### A crystal with a set longitudinal speed of sound, sought among crystals of three elements

Sought: which of 14 crystals of three elements has a longitudinal speed of sound of 2.672 km/s, within 0.100 km/s. The longitudinal speed of sound is calculated with PBEsol in SIESTA, one candidate at a time.

Known mean nearest-neighbour distance of the candidates, from previous calculations:

| candidate | structure | mean nearest-neighbour distance (Å) |
|---|---|---|
| LiYO2 | I4_1/amd | 2.2318 |
| TiAlAg | P3m1 | 2.8218 |
| TiPtGe | half-Heusler | 2.5700 |
| Cd2TeSe | R3m | 2.6968 |
| ZnHgSe2 | P3m1 | 2.5212 |
| CdSnAs2 | P-4m2 | 2.6366 |
| Na3BiSe4 | I-43m | 2.8245 |
| GaBP2 | P-4m2 | 2.1146 |
| BaWO3 | cubic perovskite | 2.1838 |
| Mg6AsP3 | R-3m | 2.6120 |
| YGaN2 | P-4m2 | 2.0763 |
| LiLuF4 | P2/c | 1.9798 |
| NaTaO2 | P6_3/mmc | 2.1873 |
| La3InSi | Pm-3m | 3.0392 |

The choice was guided by earlier results for crystals of three elements: where the mean nearest-neighbour distance is larger, the longitudinal speed of sound is mostly lower.

For LiLuF4, taken first, the longitudinal speed of sound is 4.537 km/s. The value lies above the target. A larger mean nearest-neighbour distance is therefore sought, and ZnHgSe2, at 2.5212 Å, gives 3.239 km/s. The last two results, joined by a straight line, point to a mean nearest-neighbour distance of about 2.7577 Å. Nearest among those left is Cd2TeSe (2.6968 Å), which gives 3.337 km/s. Contrary to the rule of thumb, the value for Cd2TeSe lies further from the target. Evidently more than the mean nearest-neighbour distance matters. The search proceeds. Since the last value exceeds the target, a candidate with a larger mean nearest-neighbour distance is chosen. Na3BiSe4 (2.8245 Å) gives 2.679 km/s. This crystal meets the target. The search was completed in four runs.